The goal is to find which of 11 crystals that contain indium has a maximum zone-centre phonon frequency without LO shift of 393.3 cm⁻¹, within 7.0 cm⁻¹. The maximum zone-centre phonon frequency without LO shift is calculated with GFN1-xTB in tblite, one candidate at a time. Earlier calculations give the mean nearest-neighbour distance for every candidate. We collect them in the following table.

```
candidate          mean nearest-neighbour distance (Å)
Ga3InSbN3 (Pmm2)                                2.1330
In8As3P5 (Pm)                                   2.5888
In4As2PN (Pm)                                   2.4180
AlIn2BAs4 (P3m1)                                2.3572
Al3InP4 (P-43m)                                 2.4272
In7P6N (Imm2)                                   2.4899
Ga2In3P5 (R3m)                                  2.4930
In3TlAs4 (P3m1)                                 2.6385
Al5InAs4P2 (Pmm2)                               2.4091
AlIn5P6 (P-4m2)                                 2.5334
InP (zinc blende)                               2.5872
```

We use a trend to guide the search. For crystals that contain indium, earlier results link a larger mean nearest-neighbour distance to a lower maximum zone-centre phonon frequency without LO shift in most cases.

For the first run, I chose Ga2In3P5. Its calculated maximum zone-centre phonon frequency without LO shift is 368.4 cm⁻¹. This is too low. The next choice is Al3InP4, which has a smaller mean nearest-neighbour distance of 2.4272 Å. Its result is 360.4 cm⁻¹. Against the rule of thumb, Al3InP4 moved the result away from the target. This shows that the mean nearest-neighbour distance is not all that counts. The search is not finished yet. Since the value is too low, the search moves to a smaller mean nearest-neighbour distance. The next candidate is Al5InAs4P2, with 2.4091 Å. It gives 403.9 cm⁻¹. This is too high. The next choice is In4As2PN, which has a larger mean nearest-neighbour distance of 2.4180 Å. Its result is 397.1 cm⁻¹. The target of 393.3 cm⁻¹ is met within the tolerance. The search over crystals took four runs.